# A crystal with a chosen mean nearest-neighbour distance among crystals of space group Immm

Which of 12 crystals of space group Immm has a mean nearest-neighbour distance of 1.637 Å, within 0.030 Å? The mean nearest-neighbour distance was calculated with PBEsol in the unnamed plane-wave code, one candidate at a time.

The table below gives the mean atomic mass of each candidate, which is known beforehand.

\begin{tabular}{lr}
\hline
candidate & mean atomic mass (u) \\
\hline
Ca3MgC8 & 20 \\
Sc3RuC4 & 35 \\
Ir3SnO8 & 69 \\
IrRu3O8 & 52 \\
Ir3WO8 & 74 \\
BaSr3O8 & 44 \\
Ga8Pb3 & 107 \\
NaLiCu2Se2 & 52 \\
YSc4N5 & 34 \\
CoNi2Si6 & 38 \\
WMo3 & 118 \\
Y2TaP3O & 67 \\
\hline
\end{tabular}

Within crystals of space group Immm, the mean atomic mass and the mean nearest-neighbour distance have mostly risen together in earlier results: a higher mean atomic mass, a larger mean nearest-neighbour distance. That helps decide where to look.

A first calculation for CoNi2Si6 yields a mean nearest-neighbour distance of 2.302 Å.

That is too high, so a crystal with a lower mean atomic mass comes next: Ca3MgC8, with a mean atomic mass of 20 u. It gives 1.637 Å.

That matches the target of 1.637 Å, and the search ends with this crystal.